Using PET-OMAD-S in UPET, I searched for the pressure at which GaCu2Ir (Heusler) has a mean nearest-neighbour distance of 2.53 Å, within 0.01 Å. As for the grid, it covers 0, 5, 10, 15 and 20 GPa and nothing in between, since no other settings could be run.

The first run, at 0 GPa, gives 2.55 Å.

Given that pressure usually brings the atoms closer together and that the result is too high, 5 GPa is next. That run returned 2.53 Å.

That is within tolerance of the target, so the search stops here.